The aim is to find the biaxial strain in the (0001) plane at which the strain normal to the plane of Si6Ge9Sn (P3m1) reaches 1.9 %, to within 0.3 %. This is answered with CHGNet 0.3.0 calculations in the chgnet package. Calculations can be run only at the following settings: -2.4, -1.2, +1.2 and +2.4 %.

Run one is made at −2.4 % and gives 3.1 %.

It is known that a crystal that is stretched in a plane usually gets thinner across it. With the present value too high, the search therefore moves to +1.2 %, which returns −1.3 %.

Fitting a straight line to the last two results puts the target at roughly −1.4 %. The closest setting that can be used is −1.2 %, and it gives 1.7 %.

This is within tolerance of the target, so the search ends here.

The runs described above are listed in the table below in the order in which they were carried out.

| strain (%) | normal strain (%) |
|---|---|
| −2.4 | 3.1 |
| 1.2 | −1.3 |
| −1.2 | 1.7 |